Suppose we want the band gap of Sc2Sn2O7 (Fd-3m) to be 2.963 eV, give or take 0.010 eV. What pressure is needed? Calculations with PBEsol, using Quantum ESPRESSO, will tell us. Runs are possible at 0, 3, 6 and 12 GPa, and at no other settings in between or beyond these.

Starting at 12 GPa, we obtain 3.126 eV. Our first run sat at one end of the range of settings, and the value it gave was too high. The only way forward is towards the other end, so we try 6 GPa next and obtain 3.021 eV. A linear estimate from the last two runs points to about 2.7 GPa. The nearest setting we can use is 3 GPa, and it gives 2.960 eV. This is within the tolerance, so the search ends here.